The search covers 16 crystals of space group P-3m1. The goal is a volume per atom of 17.4 Å³ within 0.8 Å³, calculated for each candidate in turn with PET-OMAD-S in UPET 0.3.1.

The table gives the mean atomic mass, already known, for every candidate.

```
candidate     mean atomic mass (u)
SrZn2N2                      49.28
Lu2ScGa9                     85.20
SnPb2Te2S                   136.73
Cu2Ag                        78.32
Zr3Hf3Al6C10                 49.60
ZnPtSn2                     124.47
Li2SnN2                      32.12
Ge2Sn                        87.99
In3Cu2                       94.31
Mg3Sb2                       63.29
Al2Ru3Si                     64.21
Ti3Nb3Al2C4                  43.69
Ca3Bi2                      107.64
ScAlN2                       24.99
HfV2N3                       53.73
CdPb2Te2S                   135.68
```

Among crystals of space group P-3m1, those with a higher mean atomic mass mostly have a larger volume per atom in earlier results, and this guides our choice. First you compute Al2Ru3Si and get 12.8 Å³. Since the value falls short of the target, Lu2ScGa9 comes next, with a higher mean atomic mass of 85.20 u. It gives 17.4 Å³. That matches the target of 17.4 Å³, and the search ends after two runs.